The aim of this part was to find the biaxial strain in the (100) plane at which the volume per atom of ZrO2 (P4_2/mnm) reached 12.795 Å³, within 0.020 Å³. To answer this, calculations were run with rigid-ion Morse in LAMMPS 22 Jul 2025. We were able to run the calculations at -2.4, -1.2, 0, +1.2 and +2.4 % and at no other settings.

A first run was made at +2.4 %. It gave 13.002 Å³. At this point the value was too high. From physics, stretching a crystal usually gives it more volume. Following this, 0 % was run next and gave 12.794 Å³. This result was close enough to the target of 12.795 Å³, and the search was stopped after two runs. Interpolating between the runs, exactly 12.795 Å³ would have been reached at about +0.01 %.